Question for this entry: which of the 12 films with (010) faces reaches a maximum atomic spin moment of 4.0 μB (within 0.2 μB)? Each candidate gets its own PBE calculation in the unnamed plane-wave code.

Earlier calculations give the following mean nearest-neighbour distances for the candidates:

```
candidate	crystal structure	film	mean nearest-neighbour distance (Å)
FeB(010)	Pnma	5.9 Å	1.92
Fe6CoCu(010)	–	8 Å, Cu at the surface	2.43
Co5NiRu(010)	Cm	5.1 Å	2.39
TiRuO4(010)	Cmmm	10.0 Å	1.92
MnFe6Co(010)	–	8 Å, Mn at the surface	2.43
Co9Cu(010)	Amm2	6.3 Å	2.42
FeCoB2(010)	P2_1/m	9.0 Å	1.93
KEuAl2Au2(010)	Cm	4.9 Å	2.79
Ti2CuSi(010)	–	7 Å, Cu at the surface	2.46
TiNi4Si2Ge(010)	–	12 Å, Ti at the surface	2.34
VNi2Pd2Si2Ge(010)	–	12 Å, V at the surface	2.39
MnZnPd4(010)	P2_1/m	8.3 Å	2.59
```

For films with (010) faces, earlier results suggest that when the mean nearest-neighbour distance is larger, the maximum atomic spin moment is mostly larger as well. That guides my next pick.

I started with VNi2Pd2Si2Ge(010) and got 2.1 μB. To bring the value up I chose MnZnPd4(010), whose mean nearest-neighbour distance of 2.59 Å is larger. Its result is 4.1 μB. That matches 4.0 μB within tolerance, so I have my crystal.